This page records a search among 8 crystals that contain carbon for a transverse speed of sound of 2.96 km/s, with a tolerance of 0.04 km/s. Each candidate is calculated in turn with PET-MAD-S 1.6 in UPET 0.3.1.

The table below gives the mean atomic mass of each candidate, which is already known.

```
candidate   structure  mean atomic mass (u)
ZrTa6C7          C2/m                    90
TaNbC2          P-6m2                    74
LaB2C2         P4/mbm                    37
Si5PbC6          P3m1                    35
Hf3Ti2NbC6       C2/m                    66
TaNbTeC          Imm2                   103
Ti4AlSbC2       P-6m2                    46
Ta2VCN2          P3m1                    75
```

In earlier work on crystals that contain carbon, the transverse speed of sound has generally been lower where the mean atomic mass is higher, so we pick candidates with that in mind.

The first candidate is Hf3Ti2NbC6, and its transverse speed of sound comes out as 4.32 km/s. Too high, then, so we look for a higher mean atomic mass and pick TaNbTeC (103 u). The result is 2.94 km/s. That makes this the crystal we were after, and the search is complete.